Target: a minimum optical phonon frequency of 218.5 cm⁻¹ for LiCoO2 (R-3m), within 0.7 cm⁻¹. Parameter: strain along [0001] under uniaxial stress. Method: PBE in VASP. Settings other than 0, +0.5, +1 and +1.5 % cannot be run.

At 0 %, the calculated value is 223.6 cm⁻¹. Run 1 was made at an extreme setting. Its result exceeds the target, which leaves the settings on one side as the only candidates. +1 % follows and yields 214.2 cm⁻¹. The linear estimate is +0.54 %. The next run is therefore at +0.5 %, and it gives 218.9 cm⁻¹. This meets the target of 218.5 cm⁻¹ within the tolerance, and the search stops here.